Screening crystals of space group Fmm2 by minimum direct gap

Target: a minimum direct gap of 3.452 eV, within 0.100 eV. Candidates: 9 crystals of space group Fmm2. I calculate them one by one with r2SCAN+rVV10, in VASP. From previous calculations, the candidates have the following mean nearest-neighbour distances:

```
candidate,mean nearest-neighbour distance (Å)
GaB2N3,1.52
NbTl3P2Cl2,2.59
InB2N3,1.56
BP,1.85
GaN,1.85
AlB2N3,1.51
BN,1.44
ScB2N3,1.55
BAs,1.94
```

I rely on a trend seen in earlier results for crystals of space group Fmm2: a larger mean nearest-neighbour distance usually means a smaller minimum direct gap.

1. Starting with GaN: 2.076 eV.
2. Too low a result was obtained, and the next candidate, GaB2N3, was picked for its smaller mean nearest-neighbour distance of 1.52 Å. Its result is 4.117 eV.
3. A straight line through the last two results puts the target at a mean nearest-neighbour distance of about 1.63 Å. Of those left, InB2N3 comes nearest, at 1.56 Å. It gives 3.495 eV.

This crystal meets the target. Done after three runs.